Which of these 9 crystals of space group Pa-3 has an elastic constant C11 of 162.9 GPa, within 10.0 GPa? I answered this with PBEsol calculations in VASP, one candidate after another.

From earlier calculations I already have the volume per atom for every candidate, listed below.

```
candidate  volume per atom (Å³)
PdP2                      15.39
RhS2                      15.14
HfO2                      11.23
AuSb2                     24.74
RuO2                       9.32
OsS2                      14.70
RuS2                      14.47
GaP                       18.36
RhSe2                     17.92
```

In earlier results for crystals of space group Pa-3, the volume per atom and the elastic constant C11 mostly move in opposite directions, with a larger volume per atom usually meaning a lower elastic constant C11. This guides my choice.

My first calculation is for AuSb2. The result is 137.7 GPa.

Too low, so I move to a smaller volume per atom and pick RhSe2 (17.92 Å³). The result is 239.3 GPa.

To bring the value down I go to a larger volume per atom: GaP at 18.36 Å³ gives 156.8 GPa.

This crystal meets the target within the tolerance, and I stopped after three runs.